The task is to find, among 11 crystals of space group P4/mmm that contain oxygen, a crystal whose effective electron mass is 0.514 mₑ, to within 0.008 mₑ. Each candidate is calculated in turn with PBE in VASP 6.6.1. For each candidate, the band gap is known from earlier calculations:

| candidate | band gap (eV) |
|---|---|
| Sr3Zr2SnO9 | 2.699 |
| RbLaZr2O6 | 2.965 |
| BaCaHf2O6 | 3.601 |
| LuYGa2O6 | 2.858 |
| LiYHf2O6 | 3.054 |
| Sr3Ti2SnO9 | 1.829 |
| LaHf2CuO6 | 0.802 |
| Ce3SnO8 | 1.052 |
| AlBBi2O6 | 0.727 |
| Sr3Hf2SnO9 | 2.752 |
| BaTiSO2 | 0.646 |

The choice is guided by earlier results for crystals of space group P4/mmm that contain oxygen. In these, a larger band gap mostly comes with a larger effective electron mass.

The first candidate is RbLaZr2O6, with an effective electron mass of 0.602 mₑ. Too high. Sr3Zr2SnO9, with a smaller band gap of 2.699 eV, comes next. It yields 0.424 mₑ. A straight line through the last two results puts the target at a band gap of about 2.833 eV. Of the remaining candidates, LuYGa2O6 comes nearest, with 2.858 eV, and gives 0.506 mₑ. This matches the target within the tolerance, so this crystal is the one we were looking for.